### Target uniaxial stress for Si5Ge (P3m1): search over the strain along [0001] under uniaxial stress

We search for the strain along [0001] under uniaxial stress that brings the uniaxial stress of Si5Ge (P3m1) to -3.290 GPa ± 0.300 GPa. All runs use PBE in VASP 6.6.1. Runs are possible only at -2, -1, +1 and +2 %.

The first run, at +2 %, gives 3.331 GPa. The last result is too high, and more stretching needs more tensile stress. The next setting is +1 %. It yields 1.687 GPa. Drawing a straight line through the last two results gives about -2.0 %. At -2 %, the nearest setting, the result is -3.486 GPa. This lies within the tolerance. The search stops here, after three runs.